## Finding the pressure that gives NiPt3Si3Ge (Pm) a chosen lattice parameter b

In this search, the setting that changes is the pressure, and the goal is a lattice parameter b of 3.563 Å for NiPt3Si3Ge (Pm), within 0.002 Å. All runs use PET-OMat-S in UPET. The calculations can only be carried out at a fixed set of settings, namely 0, 2.5, 5 and 7.5 GPa.

Starting at 0 GPa, the calculation returns 3.596 Å. The value so far is too high. Since pressure usually shortens the lattice parameters, the next setting to try is 2.5 GPa, on the side this points to. It gives 3.579 Å. A straight line through the last two runs reaches the target at about 4.9 GPa. The nearest available setting is 5 GPa, which gives 3.563 Å. The value now falls within the accepted range around the target, so the search is complete after three runs.